Which of 11 crystals that contain bismuth has a Fermi velocity of 6.40 ×10⁵ m/s, to within 0.30 ×10⁵ m/s? The Fermi velocity is calculated with SCAN in VASP, one candidate at a time.

The table lists the volume per atom for each candidate, taken from earlier calculations.

```
candidate	structure	volume per atom (Å³)
BiO2	fluorite	13.54
NaBi	P4/mmm	27.72
YRuBi	half-Heusler	23.98
InBi	rock salt	30.43
InBi	R-3m	29.43
BiTe	rock salt	33.15
InNiBi	half-Heusler	21.37
InBiS2	P-6m2	28.72
SiPbBi2	R3m	35.62
InBi	NiAs type	30.57
InBi	CsCl type	28.74
```

Earlier results suggest a rule for crystals that contain bismuth. Those with a larger volume per atom mostly show a higher Fermi velocity, and the next candidate is picked accordingly.

The first candidate is InBi (CsCl type), with a Fermi velocity of 11.86 ×10⁵ m/s.

Since the value is too high, InNiBi is chosen for its smaller volume per atom of 21.37 Å³. Its result is 7.72 ×10⁵ m/s.

That is too high, so next comes a crystal with a smaller volume per atom: BiO2, at 13.54 Å³. It gives 2.82 ×10⁵ m/s.

The search has come to an end with no match for 6.40 ×10⁵ m/s. Judging by the results and the rule behind the search, the volume per atom ought to be between 13.54 Å³ and 21.37 Å³. None of the untried candidates sits in that band. Of those tried, InNiBi was nearest, with 7.72 ×10⁵ m/s.